Target: a lattice parameter a of 4.0399 Å for Y2Al8Co (P4/mmm), within 0.0090 Å. Setting: pressure. Method: PBE in GPAW. Runs can be done only at 0, 5, 10 and 15 GPa, and at no other settings.

Run one is at 0 GPa and comes out at 4.2178 Å. The current value is too high. It is known that pressure usually shortens the lattice parameters, so 10 GPa is the sensible next setting. It gives 4.0867 Å. The last two runs, joined by a straight line, suggest about 13.6 GPa. At 15 GPa, the nearest setting on offer, the result is 4.0364 Å. Close enough to 4.0399 Å, so no further runs are needed.